### Finding the biaxial strain in the (001) plane that gives BiSbO4 (C2/c) a target volume per atom

The aim here is to find the biaxial strain in the (001) plane at which BiSbO4 (C2/c) has a volume per atom of 14.05 Å³, within 0.02 Å³, using PET-OMat-S calculations in UPET. The workflow supports runs at the following settings only: -1, 0, +1 and +2 %.

The search begins with a run at 0 %. The result is 13.81 Å³. At this point the result is too low. It is known that stretching a crystal usually gives it more volume, so the search moves to +2 %, obtaining 14.05 Å³. This meets the target of 14.05 Å³ within the tolerance, which concludes the search.